### Search for the strain along [0001] under uniaxial stress that gives Ge3N4 (P31c) the wanted density

Calculations with PBE (VASP) were used to establish which strain along [0001] under uniaxial stress brings the density of Ge3N4 (P31c) to 5.06 g/cm³, with a tolerance of 0.01 g/cm³. At -1, 0, +1 and +2 %, and at no other setting, runs could be performed.

The search begins at 0 %, where the result is 5.09 g/cm³. The value obtained so far is too high. Since stretching a crystal usually lowers its density, the next run uses +1 %, which gives 5.06 g/cm³. With this value inside the tolerance, the search is complete.